Searching crystals of 5 elements for a wanted formation energy

Here we search among 10 crystals of 5 elements for one with a formation energy of −1.7595 eV/atom, within 0.0900 eV/atom. Each candidate is calculated in turn with PBEsol in VASP 6.6.1. The following table summarises what earlier calculations tell us about the volume per atom of each candidate.

```
candidate       structure  volume per atom (Å³)
Mg3Zn3TeSe3S2          Pm                  24.0
LiScNbBiO6             Pm                  13.3
BaSrZrPbO6           Pmmm                  14.9
Ba4Cu4SbAsP2         Imm2                  24.3
La2C2BrN4Cl            Pm                  16.0
Cd3Hg3TeSe2S3        P31m                  27.8
Na6Te2ClO8F         Fm-3m                  17.3
InCo3Cu3Ag3Pd2       P3m1                  15.2
Sc2AlGa3PN5            P3                  13.3
KBe2BH2O3             R32                  11.1
```

Among crystals of 5 elements, a larger volume per atom has mostly gone together with a higher formation energy in earlier results. This helps us decide which candidate to try.

Starting with Sc2AlGa3PN5, we get −1.0422 eV/atom. The result is above the target, so we pick a crystal with a smaller volume per atom. KBe2BH2O3, at 11.1 Å³, gives −1.7790 eV/atom. This is the crystal we were looking for, and the search ends here.